# Finding the pressure that gives GaIn4Sb4As (R-3m) a target density

The task is to find the pressure at which GaIn4Sb4As (R-3m) has a density of 7.285 g/cm³, to within 0.010 g/cm³. The calculations use PBEsol in VASP 6.6.1. Keep in mind that runs are possible only at 0, 0.5, 1 and 2 GPa.

At 0 GPa, the starting point, the result is 7.071 g/cm³. The value so far is too low. Since pressure raises the density, the next run uses 1 GPa, which gives 7.184 g/cm³. Fitting a straight line through the last two results gives about 1.89 GPa. The next run is at 2 GPa, as close as we can get, and it gives 7.291 g/cm³. This matches the target of 7.285 g/cm³ within the tolerance, so the search stops after three runs.